Goal: find the strain along [0001] under uniaxial stress at which the volume per atom of SiO2 (P3_221) reaches 12.933 Å³, within 0.007 Å³. Calculated with PBEsol in the unnamed plane-wave code. The available settings are 0, +0.5, +1 and +1.5 %. Nothing in between can be run.

Started at +1.5 %. Result: 12.975 Å³.

So far the value is too high. We know that stretching a crystal usually gives it more volume. That points to +1 %, which gives 12.929 Å³.

This is within the tolerance of the target. The search ends.

For exactly 12.933 Å³, interpolation gives about +1.043 %.